Calculations with LDA in VASP were used to find the biaxial strain in the (100) plane at which the volume per atom of Ni2PdPtO4 (C2/m) is 9.82 Å³, within 0.03 Å³. Only -2.4, -1.2, 0, +1.2 and +2.4 % can be run, and nothing in between.

First run, at 0 %: 10.17 Å³.
The last value is too high, and stretching a crystal usually gives it more volume. The next setting is therefore -1.2 %, with a result of 9.99 Å³.
Fitting a line through the last two results puts the target near -2.3 %. I ran the nearest setting, -2.4 %: 9.82 Å³.
That is within the tolerance of the target, so the search stops here after three runs.

All runs described above, in the order they were made:

| strain (%) | volume per atom (Å³) |
|---|---|
| 0 | 10.17 |
| -1.2 | 9.99 |
| -2.4 | 9.82 |